# Search over biaxial strain in the (001) plane for a wanted volume per atom of Al4Cu11Ag (P-4m2)

At which biaxial strain in the (001) plane does the volume per atom of Al4Cu11Ag (P-4m2) reach 12.340 Å³ within 0.005 Å³? Determined by calculations with PET-OMAD-S in UPET. Calculations can be run at 0, +0.5, +1 and +1.5 % and at no other settings.

Run 1 at 0 %: 12.306 Å³. The value so far is too low. Since stretching a crystal usually gives it more volume, the next setting is +0.5 %, which gives 12.341 Å³. With 12.341 Å³ at +0.5 %, the target of 12.340 Å³ is met after two runs.